**Finding the pressure that gives SrZrFe4 (F-43m) the wanted maximum atomic spin moment**

The question for this entry: at which pressure does the maximum atomic spin moment of SrZrFe4 (F-43m) reach 1.78 μB, within 0.02 μB? We answer it with revPBE calculations in GPAW 26.7.0. Before these calculations, all structures had been relaxed with PBE. Calculations can be done at 0, 4, 8, 12 and 16 GPa, and at no other setting.

At 8 GPa the result is 1.89 μB.

Above target. To learn which way the value moves, we run at 12 GPa as well and obtain 1.77 μB.

The result lies within the tolerance, and we stop the search at this point.

Interpolation between our runs puts the exact value of 1.78 μB at roughly 11.67 GPa.